Finding the shear strain between [001] and [110] that gives Sc2Si2O7 (Fd-3m) its desired band gap

At which shear strain between [001] and [110] does the band gap of Sc2Si2O7 (Fd-3m) reach 3.57 eV, within 0.01 eV? Calculations with PBEsol in VASP 6.6.1 are used to answer this question. Within this study, a crystal can be computed at 0, +2.25, +4.5 and +6.75 % only.

An initial run is made at 0 %, and it gives 3.81 eV.

Since the first run already used an extreme setting and its result came out too high, there was no choice about the direction of the next step. That step was +2.25 %, with a result of 3.79 eV.

The last step went the right way but not far enough, so the next run is at +4.5 %, further on. It gives 3.69 eV.

The two latest results, joined by a straight line, suggest about +7.2 %. At +6.75 %, the closest available value, the calculation gives 3.57 eV.

With this result inside the tolerance, the search is complete after four runs.